The aim is to find, among 14 sheets that contain aluminium, one with an electron affinity of 3.62 eV, to within 0.05 eV. The electron affinity is calculated with PBEsol in VASP 6.6.1, one candidate at a time. Earlier calculations supply the mean nearest-neighbour distance for the candidates, tabulated here.

| candidate | mean nearest-neighbour distance (Å) |
|---|---|
| ZnAl2O4 | 1.796 |
| AlGa3In4Se2S6 | 2.375 |
| AlS | 2.314 |
| BeAl2S4 | 2.234 |
| AlGaP2S6 | 2.175 |
| AlBSb2 | 2.256 |
| AlP | 2.264 |
| ZnAl2S4 | 2.257 |
| AlGaPBr | 2.457 |
| AlCoP2S6 | 2.127 |
| ZnAl2Se4 | 2.395 |
| Al2PBr | 2.466 |
| Al2Ga4Se5S | 2.397 |
| Al6Se5S | 2.404 |

Among sheets that contain aluminium, a larger mean nearest-neighbour distance has mostly gone with a larger electron affinity in earlier results. The choice follows this.

1. A first calculation, for AlP, gives 3.12 eV.
2. Below target. Next is AlGaPBr, whose mean nearest-neighbour distance is larger, at 2.457 Å. It returns 4.93 eV.
3. The straight line through the two latest results meets the target at a mean nearest-neighbour distance near 2.317 Å. The next candidate, AlS (2.314 Å), returns 3.59 eV.

The result is close enough to the target, and the search among crystals stops here.